# Finding the strain along [001] under uniaxial stress that gives CdTe (zinc blende) a chosen volume per atom

At which strain along [001] under uniaxial stress does the volume per atom of CdTe (zinc blende) reach 34.179 Å³, within 0.020 Å³? Calculations with PBEsol in VASP answer this. Runs can be made at -3, -1.5, 0, +1.5 and +3 % only.

The search starts at 0 %. This gives 34.216 Å³. The last result was too high. In general, stretching a crystal usually gives it more volume. This led to -1.5 % as the next setting, with a result of 34.116 Å³. Between the neighbouring settings -1.5 % and 0 %, the result crosses the target of 34.179 Å³. Both results remain outside the tolerance. Of the two, 0 % comes closest, with 34.216 Å³. By a straight line, the target would be reached at about -0.6 %.